Determination of the share of Al replaced by Ga yielding a specified electronic permittivity for LiAlO2 (R-3m)

The question is at which share of Al replaced by Ga the electronic permittivity of LiAlO2 (R-3m) comes to 3.31, within 0.03. It was answered by calculations with PBEsol using VASP. Only the values 0, 33.3, 66.7 and 100 % can be sampled in the calculations.

Initially, a value of 3.11 was obtained at 0 %. With the first run placed at the end of the range and its value found to be too low, the settings on one side were excluded. The calculation at 66.7 % followed and gave 3.53. According to a straight line through the two latest results, the target lies at about 32 %. At 33.3 %, the nearest possible setting, 3.32 was obtained. The value agrees with the target of 3.31 within the tolerance, and the search was therefore stopped after three runs.